Which of 12 crystals that contain zirconium has a formation energy of −1.582 eV/atom, within 0.060 eV/atom? We calculate the formation energy one candidate at a time with PET-MAD-S 1.6 in UPET. Earlier calculations give the mean nearest-neighbour distance of each candidate:

\begin{tabular}{lrr}
\hline
candidate & structure & mean nearest-neighbour distance (Å) \\
\hline
ZrTa7Si8 & Pmmm & 2.5858 \\
Ca3Zr2HfN6 & C2/m & 2.2996 \\
ZrHfN2 & P6\_3/mmc & 2.2583 \\
Zr2HfTa2N5 & R-3m & 2.2328 \\
ZrHf2Ta2N5 & Imm2 & 2.2198 \\
ZrHfCN & P-6m2 & 2.2723 \\
ZrSi5Ge6 & P3m1 & 2.4211 \\
SrZrGaSb & Amm2 & 2.9055 \\
Zr2InC & P6\_3/mmc & 2.5255 \\
Zr3HfSi8 & P-1 & 2.5633 \\
ZrSnSe4 & P-4m2 & 2.6423 \\
ZrHfNb2Si4 & Pmmm & 2.6238 \\
\hline
\end{tabular}

For crystals that contain zirconium, a higher formation energy has mostly been found together with a larger mean nearest-neighbour distance, and the selection relies on this.

We start with ZrTa7Si8, which gives −0.239 eV/atom. This is too high, so a crystal with a smaller mean nearest-neighbour distance follows: Zr2HfTa2N5, with 2.2328 Å. It gives −1.579 eV/atom. After two runs, this crystal is identified as the one sought.